The aim is the biaxial strain in the (0001) plane that brings the minimum direct gap of ZnSiN2 (P3m1) to 0.62 eV, within 0.02 eV. Calculations with PBEsol in VASP 6.6.1 answer this. Calculations are available only at 0, +1.2, +2.4 and +3.6 %.

Starting at +2.4 %, the result is 0.50 eV. Too low, but with one run the direction is unknown. A second run at +1.2 % gives 0.61 eV. This meets the target within tolerance, which ends the search.